Target maximum atomic spin moment of Al2CoNi (P2/m): determination of the biaxial strain in the (010) plane

At which biaxial strain in the (010) plane does the maximum atomic spin moment of Al2CoNi (P2/m) reach 0.72 μB, within 0.01 μB? Calculations with PBEsol in GPAW answer this. The accessible settings are limited to -1.5, -0.75, 0, +0.75 and +1.5 %.

A first run at 0 % yields 0.58 μB.

Too low. One run gives no direction, so a second is made at +1.5 %: 0.72 μB. The target 0.72 μB is met within the tolerance, which ends the search after two runs.